**Finding the biaxial strain in the (0001) plane that sets the mean nearest-neighbour distance of Li3P (P6_3/mmc)**

This search determines the biaxial strain in the (0001) plane that brings the mean nearest-neighbour distance of Li3P (P6_3/mmc) to 2.495 Å (tolerance 0.002 Å). Each run is a PBEsol calculation in Quantum ESPRESSO. Runs are available only at 0, +1, +2 and +3 %.

We begin at +1 % and obtain 2.473 Å. Because stretching a crystal usually moves its atoms apart, a value that is too low calls for a move toward +3 %. That run gives 2.495 Å. This meets the target: at +3 %, the value is 2.495 Å, after two runs.